Which of 12 crystals of the CsCl type that contain silver has a density of 6.84 g/cm³, within 0.20 g/cm³? The density is calculated with PBEsol in the unnamed code, one candidate at a time. The following table lists the known mean atomic mass of each candidate:

| candidate | mean atomic mass (u) |
|---|---|
| LuAg | 141.4 |
| ScAg | 76.4 |
| LaAg | 123.4 |
| ZrAg | 99.5 |
| AgRu | 104.5 |
| AgMo | 101.9 |
| CdAg | 110.1 |
| MnAg | 81.4 |
| LiAg | 57.4 |
| MgAg | 66.1 |
| GdAg | 132.6 |
| ZnAg | 86.6 |

For crystals of the CsCl type that contain silver, the mean atomic mass and the density tend to rise together. Earlier results show that a higher mean atomic mass mostly means a higher density. The search follows that hint.

First up is CdAg, with a result of 10.12 g/cm³. That is too high, so the next candidate should have a lower mean atomic mass. The choice is MgAg, whose mean atomic mass is 66.1 u. It gives 6.19 g/cm³. The last two results define a straight line. It reaches the target at a mean atomic mass of roughly 73.4 u. ScAg, at 76.4 u, is the nearest candidate left, and it gives 6.56 g/cm³. Drawing a straight line through the last two results suggests a mean atomic mass of about 84.2 u. Next is ZnAg, which comes nearest with 86.6 u. It returns 9.51 g/cm³. Following a straight line through the last two points leads to a mean atomic mass of about 77.4 u. Among the remaining crystals, MnAg is closest, at 81.4 u. It yields 8.58 g/cm³. Here the search comes to an end. The results and the guiding rule suggest that the mean atomic mass of the wanted crystal lies between 76.4 u and 81.4 u. Every untried candidate lies outside that range. The best result, 6.56 g/cm³, belonged to ScAg. That closes the search after five runs.